### Finding the strain along [001] under uniaxial stress that gives CuAu (P4/mmm) a set product of resistivity and mean free path

Question: at which strain along [001] under uniaxial stress does the product of resistivity and mean free path of CuAu (P4/mmm) reach 8.781 ×10⁻¹⁶ Ω m², within 0.070 ×10⁻¹⁶ Ω m²? Answered with PBEsol calculations in the unnamed plane-wave code. Only the settings -3, -1.5, 0, +1.5 and +3 % are open for runs.

First run at 0 %: 8.330 ×10⁻¹⁶ Ω m². Too low. One run does not show which way to go, so a second run is made at -1.5 %: 8.169 ×10⁻¹⁶ Ω m². Drawing a straight line through the last two results gives about +4.2 %. +3 % is the nearest setting and yields 9.313 ×10⁻¹⁶ Ω m². On a straight line through the last two runs, the target falls at about +0.9 %. The run at +1.5 %, closest to that, gives 8.739 ×10⁻¹⁶ Ω m². That lies close enough to the target of 8.781 ×10⁻¹⁶ Ω m², and the search stops here after four runs.